### Biaxial strain in the (001) plane and the in-plane stress of HfSnSeS3 (Cm)

At which biaxial strain in the (001) plane does the in-plane stress of HfSnSeS3 (Cm) reach −0.924 GPa, within 0.200 GPa? rev-vdW-DF2 calculations in CP2K 2026.2 are used to find out. Runs are available only at -2, -1, +1 and +2 %.

At −2 %, the starting point, the result is −2.112 GPa. The result so far is too low. Since more stretching needs more tensile stress, the next run uses −1 %, which gives −1.000 GPa. With −1.000 GPa at −1 %, the target of −0.924 GPa is reached after two runs.